At what biaxial strain in the (100) plane does the density of TiTaSi4 (P2_1/m) reach 6.327 g/cm³, to within 0.005 g/cm³? In this example we answer that question with PBE calculations in CP2K. We are limited to a fixed set of settings here, namely -0.5, 0, +0.5 and +1 %, so no other values can be chosen.

Starting at 0 %, we obtain 6.391 g/cm³. So far the value is too high. Since stretching a crystal usually lowers its density, the next setting to try is +1 %, which gives 6.325 g/cm³. This is within the tolerance, so the search ends here. Interpolating between the runs we have made, exactly 6.327 g/cm³ corresponds to about +0.970 %.